# Matching a required elastic constant C33 within a set of crystals that contain platinum

Using SevenNet at the SevenNet-0 level, I search 12 crystals that contain platinum for an elastic constant C33 of 253.6 GPa, with a tolerance of 9.0 GPa, calculating one candidate at a time.

The table gives the formation energy of every candidate, as obtained in earlier calculations.

```
candidate   structure  formation energy (eV/atom)
Fe2Co3Pt3        R-3m                       -0.10
Ba2AuPtAs2      P-6m2                       -0.99
FeNiPt2        P4/mmm                       -0.16
Al3NiPt          P3m1                       -0.81
Na4PtO4          I4/m                       -1.19
CaPt6B2        P6/mmm                       -0.54
FeNiPt           P3m1                        0.08
Al2NiPt        I4/mmm                       -0.83
FeHgPt2        P4/mmm                        0.02
Ni3Pd2Pt3        P4mm                        0.05
TaPt4            I4/m                       -0.60
YFeNiPt3        P-6m2                       -0.55
```

In earlier results for crystals that contain platinum, candidates with a higher formation energy mostly showed a higher elastic constant C33. I choose the next candidate accordingly.

A first calculation for Ba2AuPtAs2 yields 67.1 GPa. The value lies below the target, so I select FeNiPt2, with a higher formation energy of -0.16 eV/atom. I find 209.4 GPa. Too low. A crystal with a higher formation energy comes next, namely Ni3Pd2Pt3 at 0.05 eV/atom, which gives 254.4 GPa. This crystal is the one sought, as its value is close enough to 253.6 GPa to meet the tolerance.